At which biaxial strain in the (110) plane does the band gap of SrF2 (fluorite) come to 6.940 eV, within 0.008 eV? Calculations with LDA in GPAW 26.7.0 answer this. The data set covers -2, -1, 0, +1 and +2 % and no intermediate settings.

The first run, at 0 %, gives 6.918 eV. The value is below the target. With only one run, the direction is not yet known, so -2 % is tried next and gives 6.963 eV. Drawing a straight line through the last two results puts the target near -1.0 %. The closest setting on offer, -1 %, gives 6.944 eV. With the target of 6.940 eV met within the tolerance, the search ends.